This page tracks a search for the strain along [11-20] under uniaxial stress that brings the density of PdTe2 (CdI2 type) to 8.361 g/cm³ within 0.006 g/cm³, with each run done in Quantum ESPRESSO at the PBEsol level. Because runs can only be done at -4.5, -3, -1.5 and 0 %, the question has to be settled at one of these settings.

The first run, at 0 %, gives 8.343 g/cm³. Our current value is too low. Physics points the way here: stretching a crystal usually lowers its density. Following that, we moved to −3 % and obtained 8.402 g/cm³. A linear estimate based on the last two runs suggests about −0.9 %, so the next run is at −1.5 %, which comes out at 8.374 g/cm³. No available setting gives a result within the tolerance. The target, 8.361 g/cm³, falls between what −1.5 % and 0 % produce, and these two are neighbours in the range. Of them, −1.5 % comes closest at 8.374 g/cm³. Interpolating linearly between the two results puts the target at roughly −0.9 %.